Calculations with PBE+D3(BJ) in VASP 6.6.1 are used to find the pressure at which AlB2N3 (Amm2) attains a lattice parameter c of 14.4182 Å, to within 0.0030 Å. Calculations are available only at the settings 0, 1, 2, 3 and 4 GPa.

Starting at 0 GPa, the calculation returns 14.4438 Å.

Physical reasoning fixes the next step. The present value is too high, and pressure usually shortens the lattice parameters, so the search continues with 1 GPa, giving 14.4300 Å.

The last two runs, joined by a straight line, point to roughly 1.9 GPa. At 2 GPa, the closest setting that can be used, the result is 14.4172 Å.

With the result inside the tolerance, the search is complete after three runs.